## Using pressure to adjust the volume per atom of Ba2ZrTiO6 (P4/mmm)

The goal is a volume per atom of 13.979 Å³ for Ba2ZrTiO6 (P4/mmm), with a tolerance of 0.030 Å³. We vary the pressure and calculate each case with PW91 in VASP. Runs can only be made at 0, 2, 4, 6 and 8 GPa.

A first calculation at 0 GPa gives 14.163 Å³. Here the result is too high. Since pressure lowers the volume per atom, we can tell where to look rather than guess. The next run uses 4 GPa, and it yields 13.823 Å³. From the last two points, a straight line predicts the target at roughly 2.2 GPa. At 2 GPa, the nearest available setting, we get 13.988 Å³. We are now within the tolerance, and the search is complete.